This protocol describes a search through 9 crystals that contain molybdenum for a formation energy of −1.1543 eV/atom, within 0.0700 eV/atom. The candidates are calculated one by one with VASP at the PBEsol level. For each candidate, the mean nearest-neighbour distance is known from previous calculations, as listed here.

<table>
<tr><th>candidate</th><th>structure</th><th>mean nearest-neighbour distance (Å)</th></tr>
<tr><td>BaMoB2O6</td><td>R-3</td><td>1.580</td></tr>
<tr><td>CeMoSi</td><td>P4/nmm</td><td>2.714</td></tr>
<tr><td>NbIr2MoSi2</td><td>Pmn2_1</td><td>2.448</td></tr>
<tr><td>Ga3WMo2O12</td><td>C2/m</td><td>1.913</td></tr>
<tr><td>MoTeO6</td><td>P2_1/m</td><td>1.853</td></tr>
<tr><td>MoSe3O12</td><td>P4mm</td><td>1.707</td></tr>
<tr><td>Ta2MoN3</td><td>P-6m2</td><td>2.197</td></tr>
<tr><td>Nb2Ru3MoSi3</td><td>Amm2</td><td>2.489</td></tr>
<tr><td>NbRuMo2</td><td>P4/mmm</td><td>2.711</td></tr>
</table>

The choice is guided by earlier results for crystals that contain molybdenum. In those, crystals with a larger mean nearest-neighbour distance mostly show a higher formation energy. For CeMoSi, the first candidate, the formation energy is −0.3721 eV/atom. Since we are above the target, we move to a smaller mean nearest-neighbour distance. Ta2MoN3, at 2.197 Å, gives −1.0490 eV/atom. The value exceeds the target. A candidate with a smaller mean nearest-neighbour distance is Ga3WMo2O12 (1.913 Å), and its result is −2.0329 eV/atom. Here the search is closed with a negative result. The wanted crystal, aimed at −1.1543 eV/atom, should have a mean nearest-neighbour distance from 1.913 Å to 2.197 Å, judging by the guiding rule and the data at hand. No untried candidate has a mean nearest-neighbour distance there. Of all three runs, the one closest to the goal gave −1.0490 eV/atom for Ta2MoN3.